**Volume per atom of Ag4TeSe5 (I4/m) as a function of share of Se replaced by S**

This entry determines the share of Se replaced by S at which the volume per atom of Ag4TeSe5 (I4/m) reaches 19.95 Å³, within 0.10 Å³, using PBEsol calculations in VASP. Runs exist for 0, 40, 60, 80 and 100 % only.

The first run, at 60 %, gives 19.41 Å³. Too low, and with only one point the trend is unknown. A run at 0 % gives 20.90 Å³. On a straight line through the previous two results the target falls at about 38 %. Running at 40 %, the nearest setting, gives 19.90 Å³. That result meets the target of 19.95 Å³ within the tolerance, so no further runs are needed.